At what pressure is the maximum atomic spin moment of VMoSe3S (P3m1) equal to 0.67 μB, within 0.01 μB? We answer with LDA runs in SIESTA. A separate method, PBE+D3(BJ), was used to relax the structures first. We may compute the crystal at 0, 1, 2 and 3 GPa and at no other setting.

We begin at 3 GPa and obtain 0.57 μB. The first run, at an end of the range, falls short, so the remaining candidates all lie on one side of it. The next, 2 GPa, yields 0.63 μB. The last two runs, joined by a straight line, meet the target at about 1.3 GPa. At 1 GPa, the nearest setting, the result is 0.67 μB. This matches 0.67 μB within the tolerance, which ends the search.